**Effect of pressure on the density of TiVSi2 (Cmmm), with a target value in view**

At which pressure does the density of TiVSi2 (Cmmm) reach 4.82 g/cm³, within 0.02 g/cm³? I answer this with RPBE calculations in VASP. The settings I can compute are limited to 0, 4, 8 and 12 GPa.

Run one, at 0 GPa: 4.57 g/cm³.

So far the result is too low. Because pressure raises the density, the next run used 8 GPa. It gives 4.82 g/cm³. That is within the tolerance, so the search ends here.